The aim is to find, among 13 crystals of four elements, one with a formation energy of −2.320 eV/atom, to within 0.070 eV/atom. Candidates are calculated one after another with PBE, using VASP. For each candidate, the mean nearest-neighbour distance is already available from earlier work. The table lists them.

```
candidate	structure	mean nearest-neighbour distance (Å)
Na4PI2N	P3m1	2.6810
Cd6Te4SeS	Cm	2.7235
Zn6Al3GaO12	Pm	1.9518
Ta4AlInC2	P-6m2	2.3774
ZrTiGe2Se8	Immm	2.5519
CsRbSnBr6	F-43m	2.9393
Hf2TiCN2	P-3m1	2.2330
La2AlGaO6	C2/m	2.0290
Zr2TiTaSi4	Pm	2.5481
Ba2FeMoO6	Fm-3m	2.1624
Li4Mg8Ga3Ag	Pm-3m	2.8660
HfSiGe2O8	P-1	1.8652
IrRuW2O10	Cm	1.8967
```

For crystals of four elements, earlier results suggest that mean nearest-neighbour distance and formation energy rise together: a larger mean nearest-neighbour distance usually means a higher formation energy. This is how the candidates are chosen.

1. For Zr2TiTaSi4, the first candidate, the result is −0.763 eV/atom.
2. That is above the target, so the next candidate has a smaller mean nearest-neighbour distance: HfSiGe2O8, at 1.8652 Å. It gives −2.257 eV/atom.

That matches the target −2.320 eV/atom within the tolerance, and the search ends after two runs.